**Finding the biaxial strain in the (001) plane that gives RbK2Mn2F7 (I4/mmm) a wanted volume per atom**

The aim is to find the biaxial strain in the (001) plane at which RbK2Mn2F7 (I4/mmm) has a volume per atom of 17.192 Å³, to within 0.020 Å³. Runs are made with MACE-MPA-0 in MACE 0.3.16. Possible runs are restricted to the settings 0, +0.5, +1 and +1.5 %.

We start at +1 % and obtain 17.294 Å³. So far the result is too high. From physics we know that stretching a crystal usually gives it more volume. Following that, the next run is at 0 %, which gives 17.071 Å³. From the last two results, a straight line meets the target at roughly +0.54 %. The run at +0.5 %, the closest available, gives 17.180 Å³. Since this lies within the tolerance, the setting is accepted and the search ends.